Target: an effective hole mass of 1.732 mₑ for H4C9N2O (C2/m), within 0.010 mₑ. The setting varied is pressure, and each run is carried out with r2SCAN+D3(BJ) in the unnamed plane-wave code. No intermediate settings are available, as runs are limited to 0, 0.5, 1, 1.5 and 2 GPa.

At 0.5 GPa, the initial run yields 1.853 mₑ. Too high. A single run cannot indicate the direction of change, so we try 0 GPa next, which gives 1.926 mₑ. Drawing a straight line through the two most recent points suggests about 1.33 GPa. The closest setting that can be used is 1.5 GPa, yielding 1.765 mₑ. A straight line through the last two runs reaches the target at about 1.81 GPa. The nearest available setting is 2 GPa, which gives 1.727 mₑ. This meets the target of 1.732 mₑ within the tolerance, which concludes the search.